This section determines the biaxial strain in the (001) plane that brings the minimum direct gap of Cs2TaNbO6 (Pmm2) to 2.821 eV, to within 0.010 eV, using r2SCAN as implemented in VASP. Calculations are available only at the settings -3.6, -2.4, -1.2 and 0 %.

Starting at -2.4 %, the calculation produces 2.902 eV. Since the result is too high and its dependence on the setting is not yet known, a second calculation is made at -3.6 %, giving 2.822 eV. This meets the target of 2.821 eV within the tolerance, and the search concludes after two runs.